Screening films that contain antimony for a given ionisation energy

Which of 12 films that contain antimony has an ionisation energy of 5.186 eV, within 0.100 eV? We answer this by calculating the ionisation energy of one candidate after another with LDA in CP2K 2026.2. The crystal structures had been relaxed with r2SCAN before these calculations.

The band gap of each candidate is known from earlier calculations and is listed below.

| candidate | crystal structure | film | band gap (eV) |
|---|---|---|---|
| CaZrNi2Sb2(11-20) | R3m | 4.3 Å | 0.414 |
| Al2GaInSbAs3(010) | Cm | 8.3 Å | 1.055 |
| GaInSb2(11-20) | R3m | 4.5 Å | 1.003 |
| In5Sb2As3(100) | I-4m2 | 6.7 Å | 0.156 |
| RbSbF6(11-20) | R-3 | 15.5 Å | 4.939 |
| InSb(10-10) | wurtzite | 8.0 Å | 0.683 |
| In5Sb3P2(100) | Imm2 | 8.9 Å | 0.893 |
| In3SbAsP(100) | Imm2 | 8.7 Å | 0.541 |
| Al2GaInSb4(010) | Cm | 11.0 Å | 0.604 |
| NaSbO3(11-20) | R-3 | 10.7 Å | 1.967 |
| CaZn2Sb2(10-11) | P-3m1 | 6.8 Å | 0.515 |
| GaIn2Sb3(010) | Imm2 | 13.5 Å | 0.246 |

Among films that contain antimony, a larger band gap mostly goes with a higher ionisation energy, according to earlier results. The search uses this trend.

The calculation begins with In5Sb3P2(100) and yields 4.965 eV. To raise the result, we select Al2GaInSbAs3(010), with a larger band gap of 1.055 eV. Its value is 5.141 eV. This crystal meets the target, and no further candidates are examined.